This page records a search for the biaxial strain in the (001) plane that brings the maximum zone-centre phonon frequency without LO shift of Li5GaTeN2 (P4/mmm) to 800.09 cm⁻¹ (tolerance 0.70 cm⁻¹), using PBEsol in VASP 6.6.1. I have -1, -0.5, 0, +0.5 and +1 % to choose from when setting up runs, and nothing in between.

The first run, at -0.5 %, gives 789.40 cm⁻¹. Too low so far. With only one point the direction is unclear, so the second run is at +0.5 %, giving 796.44 cm⁻¹. Drawing a straight line through the last two results puts the target near +1.02 %. So next is +1 %, giving 800.15 cm⁻¹. That meets the target: +1 %, with 800.15 cm⁻¹, after three runs.